**Identification of a crystal with a specified minimum direct gap among crystals of space group Pm**

Calculations with r2SCAN in GPAW were run one candidate at a time to find which of 13 crystals of space group Pm gives a minimum direct gap of 2.02 eV within 0.07 eV.

The mean atomic mass was known for each candidate in advance:

```json
[
  {"candidate": "Mg2BeCd2HgSe6", "mean atomic mass (u)": 79.74},
  {"candidate": "MgZnCd2O4", "mean atomic mass (u)": 47.31},
  {"candidate": "Mg2BeCd2HgTe6", "mean atomic mass (u)": 104.05},
  {"candidate": "Zn3HgTe2Se2", "mean atomic mass (u)": 101.23},
  {"candidate": "Si4GePbN8", "mean atomic mass (u)": 36.02},
  {"candidate": "Al3GaSb2As2", "mean atomic mass (u)": 68.00},
  {"candidate": "MgZnCd2Te4", "mean atomic mass (u)": 103.11},
  {"candidate": "KNaH4N2", "mean atomic mass (u)": 11.77},
  {"candidate": "Mg2BeCd2HgS6", "mean atomic mass (u)": 56.28},
  {"candidate": "LaLuAl2O6", "mean atomic mass (u)": 46.38},
  {"candidate": "ScGe4Bi3Te10", "mean atomic mass (u)": 124.36},
  {"candidate": "Ge5SnN8", "mean atomic mass (u)": 42.42},
  {"candidate": "Hf3SiGe2N8", "mean atomic mass (u)": 58.63}
]
```

Previous results for crystals of space group Pm had shown that a higher mean atomic mass was mostly accompanied by a smaller minimum direct gap, and the next pick was based on this. Si4GePbN8 was calculated first. Its minimum direct gap came out at 2.11 eV. To bring the value down, a higher mean atomic mass was needed. Ge5SnN8, at 42.42 u, was calculated and returned 2.06 eV. This crystal matched the requirement, and the search ended after two runs.